We looked for the biaxial strain in the (001) plane at which the density of ZrHfW2Mo2 (Imm2) comes to 12.72 g/cm³, give or take 0.02 g/cm³. All runs were done with vdW-DF-C09 in SIESTA. Keep in mind that results exist only at 0, +0.75, +1.5 and +2.25 %.

At 0 %, the first result is 12.77 g/cm³. The value so far is too high. Since stretching a crystal usually lowers its density, the next setting to try is +0.75 %, which gives 12.69 g/cm³. The results for 0 % and +0.75 % bracket the target of 12.72 g/cm³, and there is no setting between them. Neither is within the tolerance, so the search stops without a match. The nearest result is 12.69 g/cm³, from +0.75 %. Connecting the two results by a straight line, the target is met at about +0.47 %.